At which share of Te replaced by Se does the density of MgZnTe2 (P3m1) reach 4.63 g/cm³, within 0.02 g/cm³? Calculations with PBEsol in ABINIT answer this question. Runs are restricted to 0, 16.7, 83.3 and 100 %, and no intermediate settings can be computed.

With the first setting, 0 %, the value is 4.67 g/cm³. A value that is too high, from a first run at an extreme setting, leaves settings on one side only. Next in line was 83.3 %, which gave 4.34 g/cm³. From a linear estimate through the last two runs, the target lies at about 10 %. The closest setting, 16.7 %, gives 4.63 g/cm³. With this, the search is complete after three runs.

Below, the runs appear in the sequence in which they were carried out.

| share replaced (%) | density (g/cm³) |
|---|---|
| 0 | 4.67 |
| 83.3 | 4.34 |
| 16.7 | 4.63 |